Which of the crystals of three elements has the wanted minimum direct gap

Which of 10 crystals of three elements has a minimum direct gap of 1.72 eV, within 0.05 eV? Calculations in SIESTA with PBEsol+D3(BJ) answer this, one candidate after another. The volume per atom of every candidate is known from earlier calculations. It is shown below.

| candidate | volume per atom (Å³) |
|---|---|
| CdZnS2 (R3m) | 21.6 |
| MgSiN2 (P3m1) | 10.8 |
| CdSnO2 (P2_1/m) | 16.6 |
| CdGeO3 (R-3) | 11.3 |
| CdHg2S3 (Cm) | 24.2 |
| LiZnAs (half-Heusler) | 16.3 |
| Mg3TeC (Pm-3m) | 17.4 |
| Au4SO (P-43m) | 19.6 |
| Cd2HgTe3 (P3m1) | 32.7 |
| Li3SbO4 (P-43m) | 19.0 |

We use a rule from earlier results for crystals of three elements. In these crystals, the minimum direct gap mostly falls as the volume per atom rises. So a larger volume per atom points to a smaller minimum direct gap.

1. CdSnO2 is the first candidate. It gives a minimum direct gap of 0.98 eV.
2. The result is too low. The search moves to a smaller volume per atom. The next candidate is CdGeO3, at 11.3 Å³. It yields 1.71 eV.

This is within the tolerance of the target. This crystal is the one we were looking for.